## YAlInN3 (Imm2): band gap against pressure

The task is to find the pressure for which the band gap of YAlInN3 (Imm2) equals 2.32 eV, allowing 0.02 eV. Runs are done with r2SCAN in GPAW 26.7.0. We are restricted to 0, 4, 8 and 16 GPa. Any other setting cannot be run.

The first calculation, at 4 GPa, comes out at 1.99 eV. That is below the target. With only one point the direction is unclear, so a second run at 8 GPa, giving 2.11 eV.

The last two runs, joined by a straight line, meet the target at roughly 15.0 GPa. Using 16 GPa, the nearest available, gives 2.31 eV. This is close enough to 2.32 eV, so the search ends here, after three runs.